Which pressure brings the band gap of ZnSnO2 (P4mm) to 0.5 eV within 0.1 eV? Runs with PBE+D3(BJ) in GPAW answer this. We can only run the calculations at 0, 2, 4 and 6 GPa.

A first calculation at 0 GPa returns 1.5 eV. The first run used an end setting and gave a value that was too high. Only settings on one side remain. The next is 2 GPa, which gives 1.1 eV. The value moved toward the target but stopped short. At 4 GPa, further on, it is 0.8 eV. A straight line through the last two points gives about 6.0 GPa. The nearest available setting is 6 GPa. It yields 0.5 eV. This is within the tolerance, so the search ends.

The table below lists all runs in the order they were made.

```
pressure (GPa)  band gap (eV)
0                         1.5
2                         1.1
4                         0.8
6                         0.5
```